# Search among crystals of space group I4/mmm for a crystal with a given Debye temperature

Which of 12 crystals of space group I4/mmm has a Debye temperature of 272.7 K, within 10.0 K? I calculate the Debye temperature candidate by candidate with PBEsol in VASP 6.6.1.

For each candidate the mean nearest-neighbour distance is available from earlier calculations and is listed here.

<table>
<tr><th>candidate</th><th>mean nearest-neighbour distance (Å)</th></tr>
<tr><td>ZrRu2Si2</td><td>2.485</td></tr>
<tr><td>Ti2NbCN2</td><td>2.114</td></tr>
<tr><td>BaLi2Se2</td><td>2.719</td></tr>
<tr><td>Sr2ZnN2</td><td>2.101</td></tr>
<tr><td>V3Pd2</td><td>2.548</td></tr>
<tr><td>SnPb2Se3</td><td>2.997</td></tr>
<tr><td>MoGe2</td><td>2.666</td></tr>
<tr><td>CaNi2P2</td><td>2.399</td></tr>
<tr><td>CoNiPt2</td><td>2.613</td></tr>
<tr><td>Hf2TaC3</td><td>2.246</td></tr>
<tr><td>Pt2Si</td><td>2.463</td></tr>
<tr><td>BePd2</td><td>2.391</td></tr>
</table>

In earlier results for crystals of space group I4/mmm, the ones with a larger mean nearest-neighbour distance have mostly shown a lower Debye temperature. This guides which candidate I try next.

My first calculation is for Hf2TaC3. It gives 582.4 K.

The last value is too high. I continue with MoGe2, whose mean nearest-neighbour distance of 2.666 Å is larger, and get 530.3 K.

Too high. The next candidate has a larger mean nearest-neighbour distance: SnPb2Se3 (2.997 Å). The result is 218.1 K.

Since the result falls short of the target, I choose BaLi2Se2, with a smaller mean nearest-neighbour distance of 2.719 Å. It yields 272.9 K.

With this crystal the target is met, and I end the search after four runs.